**The density of crystals that contain ruthenium and the search for a given value**

I searched 13 crystals that contain ruthenium for a density of 7.794 g/cm³, allowing 0.300 g/cm³. The calculations were made with PBE in VASP, one candidate after another.

Below is the mean atomic mass of every candidate, which did not need to be calculated:

```
candidate,structure,mean atomic mass (u)
Zn2FeRu3Pb2,I4mm,113.03
AlRu,WC type,64.03
CoIrRuSi6,I4mm,57.86
Ti3Al3Ru2,Pmm2,53.34
AlCu2Ru2,I4/mmm,71.24
RuWSi,P-62m,104.33
FeNiRu2Si8,R3m,45.11
CuAuPtRu,Pmm2,139.17
FeRu,R-3m,78.46
Al5CoNi2PtRu,Amm2,60.74
TaAlRu2,P4/mmm,102.52
Al8Cu2PtRu,C2,53.26
CoRu,P2/m,80.00
```

In earlier results for crystals that contain ruthenium, the mean atomic masses and densities mostly rise together, a higher mean atomic mass going with a higher density. I used this when choosing among the candidates. Starting with TaAlRu2, I obtained a density of 11.499 g/cm³. That is too high, so I took a crystal with a lower mean atomic mass next: AlCu2Ru2, with a mean atomic mass of 71.24 u. It gave 9.041 g/cm³. On a straight line through the two latest results, the target corresponds to a mean atomic mass of about 55.37 u. Among the remaining crystals, Ti3Al3Ru2 is closest at 53.34 u. It gave 5.882 g/cm³. A straight line through the last two results puts the target at a mean atomic mass of about 64.17 u. Of the candidates left, AlRu comes nearest, at 64.03 u, and it gave 7.531 g/cm³. This is the crystal sought. The search took four runs in total.